Using PET-OMat-S in UPET, we go through 11 crystals that contain oxygen one by one, looking for a density of 6.462 g/cm³ within 0.100 g/cm³.

We already have the mean atomic mass for all candidates, as listed below.

| candidate | structure | mean atomic mass (u) |
|---|---|---|
| NbTeO | Pmn2_1 | 78.83 |
| Na4IrO4 | I4/m | 38.69 |
| NaLaHf2O6 | Fm-3m | 61.49 |
| SrCaHfRuO6 | F-43m | 50.33 |
| Ca2Cr2O5 | Pbam | 29.35 |
| HfTi2WO8 | C222 | 48.84 |
| MnGa4FeO8 | F-43m | 36.98 |
| W3MoO12 | Cm | 52.47 |
| Ta3NbO10 | P4mm | 56.84 |
| Ti2N2O | Cc | 27.95 |
| Zr2NbVO8 | Cmm2 | 37.86 |

To pick the next candidate, it helps that in earlier results for crystals that contain oxygen, those with a higher mean atomic mass mostly had a higher density.

1. The first candidate is MnGa4FeO8, and its density comes out as 5.483 g/cm³.
2. That is too low, so a crystal with a higher mean atomic mass is next: SrCaHfRuO6, whose mean atomic mass is 50.33 u. It gives 6.427 g/cm³.

That fits the target of 6.462 g/cm³, so this crystal is the answer.